At which strain along [11-20] under uniaxial stress does the transverse strain of Ga2TeSe (P-6m2) reach 0.42 %, within 0.04 %? We answer this with PBE+D3(BJ) calculations in VASP. Our calculations admit no settings other than -2, -1, +1 and +2 %.

We begin at +1 % and obtain −0.22 %.

So far the value is too low. Given that a crystal that is stretched in one direction usually shrinks across it, the search turns to −1 %, where the calculation yields 0.22 %.

Drawing a straight line through the last two results, we expect the target at about −1.9 %. The nearest setting we can use is −2 %, which yields 0.44 %.

With this value inside the tolerance, the search stops. It takes three runs in all.